### Finding the shear strain between [11-20] and [1-100] that gives AlIn5As3P3 (P3m1) a target mean nearest-neighbour distance

The aim is to find the shear strain between [11-20] and [1-100] at which AlIn5As3P3 (P3m1) has a mean nearest-neighbour distance of 2.531 Å (tolerance 0.001 Å). Calculations were run with PBEsol in VASP. The available settings are limited to 0, +1.8, +3.6 and +5.4 %.

Starting at 0 %, the value obtained is 2.536 Å. The first run used a setting at one end of the available range, and its value was too high. Only settings on one side therefore remain, and the next is +1.8 %, which gives 2.534 Å.

That moved towards the target without reaching it. Going further, to +3.6 %, yields 2.531 Å. The value is accepted, being within the tolerance, and the search ends.